**Finding the strain along [010] under uniaxial stress at which YTaO4 (P2/c) reaches a target uniaxial stress**

This section seeks the strain along [010] under uniaxial stress that brings the uniaxial stress of YTaO4 (P2/c) to −1.133 GPa, within 0.200 GPa. The calculations are done with PET-OMat-S in UPET 0.3.1. Only the settings -2, -1, +1 and +2 % were available for the runs.

With +2 % as the first setting, the result is 1.664 GPa. It is known that more stretching needs more tensile stress. With the present value too high, the next run therefore uses +1 %, which yields 0.945 GPa.

From a straight line through the last two points, about −1.9 % should reach the target. Running at the nearest setting, −2 %, gives −2.403 GPa. The last two runs, joined by a straight line, place the target at about −0.9 %. At −1 %, the nearest setting to that, the result is −1.093 GPa. Here the tolerance is met, and the search stops after four runs in total.